# RhF3 (R-3c): the thickness of a film with (11-20) faces needed for a wanted mean nearest-neighbour distance

The aim is to find the thickness of a film with (11-20) faces at which RhF3 (R-3c) has a mean nearest-neighbour distance of 1.9439 Å, to within 0.0020 Å. I use PBEsol in Quantum ESPRESSO 7.5. The settings I can compute are limited to 4.9, 7.3, 9.8 and 12.2 Å.

The first run, at 4.9 Å, gives 1.9192 Å. My first run used the setting at one end of the range, and its result came out too low. That leaves only settings on one side, so I ran 7.3 Å next, which gives 1.9357 Å. That moved toward the target without reaching it. The next run is further on, at 9.8 Å, and gives 1.9438 Å. The search ends at 9.8 Å, which gives 1.9438 Å, within the tolerance. It took three runs.